The search looks among 9 crystals of four elements for one with a band gap of 3.7 eV, to within 0.2 eV. Candidates are calculated one after the other with GLLB-SC in GPAW 26.7.0. All structures used here had previously been relaxed with r2SCAN. Below, each candidate is listed with its mean atomic mass, which is known beforehand.

| candidate | structure | mean atomic mass (u) |
|---|---|---|
| KTi2BiO6 | Fm-3m | 44.0 |
| MgZn4Hg3S8 | R3m | 71.5 |
| ZnPbSeS | Pmm2 | 95.9 |
| Zn2GeSnO6 | R3 | 41.8 |
| GaH3NF3 | Aem2 | 18.0 |
| MgCd2Se2S | P2_1 | 73.2 |
| Cd5PbSe4S2 | Cm | 95.8 |
| Si2GeSnO8 | C2 | 31.3 |
| Cd4TeSe2S | Cm | 95.9 |

Among crystals of four elements, a higher mean atomic mass has mostly gone with a smaller band gap in earlier results, and the search uses this as a guide. The first candidate is MgCd2Se2S, with a band gap of 2.9 eV. That is too low, so a crystal with a lower mean atomic mass comes next: MgZn4Hg3S8, whose mean atomic mass is 71.5 u. It gives 1.9 eV. This step, to MgZn4Hg3S8, went against the rule of thumb and away from the target. The mean atomic mass is therefore not everything, and the search continues. To bring the value up, a crystal with a lower mean atomic mass is chosen: KTi2BiO6, at 44.0 u. It gives 3.8 eV. This is the crystal the search was looking for, found after three runs.